The question is at which biaxial strain in the (0001) plane the Fermi velocity of CoCuPt (P3m1) reaches 3.478 ×10⁵ m/s, within 0.020 ×10⁵ m/s. This can be answered with calculations using LDA in FLEUR MaX-R8.1. Before these calculations, the structures had been relaxed with a different method, PBEsol. Of all the settings one might want, only -1.6, -0.8, 0, +0.8 and +1.6 % can actually be computed.

A first run at 0 % comes out at 3.642 ×10⁵ m/s.
Too high so far. To see which way the value moves, a second run at −1.6 % is needed, and it gives 3.793 ×10⁵ m/s.
Fitting a straight line to the last two runs gives roughly +1.74 %. Taking the nearest available setting, +1.6 %, the result is 3.475 ×10⁵ m/s.
This result is close enough to 3.478 ×10⁵ m/s, and the search ends after three runs.